Target ionisation energy: 5.35 eV, within 0.04 eV. Candidates: 8 films with (11-20) faces. Calculated one by one, rSCAN, GPAW. Geometry came from an earlier relaxation with r2SCAN, not with the method used here.

Known from earlier runs: the band gap of each candidate. See the table.

```
candidate        crystal structure             film  band gap (eV)
In2AsP(11-20)                  R3m            8.4 Å           1.34
ZnHgTeSe(11-20)                R3m            6.5 Å           1.33
Al2PN(11-20)                  P3m1            8.6 Å           1.53
Si2GeSn(11-20)                P3m1  4.1 Å, H-capped           2.77
SrGaSiH(11-20)                P3m1            8.4 Å           0.70
AlAs(11-20)               wurtzite           10.0 Å           1.96
NaBiF4(11-20)                 R-3m            8.0 Å           4.80
GaAlP2(11-20)                 P3m1            3.8 Å           2.39
```

Earlier results on films with (11-20) faces: band gap and ionisation energy mostly rise together. A larger band gap usually means a higher ionisation energy. This guides which candidate to try.

Began with SrGaSiH(11-20), which gives 4.09 eV. Under target, so larger band gap next. Candidate Si2GeSn(11-20), band gap 2.77 eV. Result: 5.68 eV. Linear estimate for band gap: 2.34 eV. GaAlP2(11-20) is closest among those left, with 2.39 eV. Value 6.17 eV. GaAlP2(11-20) moved away from the target, against the rule of thumb. So band gap is not all that counts. Search continues. Over target, so smaller band gap next. Candidate In2AsP(11-20), band gap 1.34 eV. Result: 5.36 eV. This is the one. We stop here.